Calculations with PBEsol in Quantum ESPRESSO 7.5 are used to find the pressure at which the lattice parameter a of ZrB2 (P6/mmm) comes to 3.135 Å, within 0.002 Å. The available runs cover 0, 2.5, 5, 7.5 and 10 GPa and nothing in between.

We start at 10 GPa and obtain 3.119 Å. The value so far is too low. Since pressure usually shortens the lattice parameters, the next setting to try is 5 GPa, which gives 3.136 Å. This lies close enough to the target to end the search. Exactly 3.135 Å would lie at about 5.29 GPa, judging by interpolation between the runs.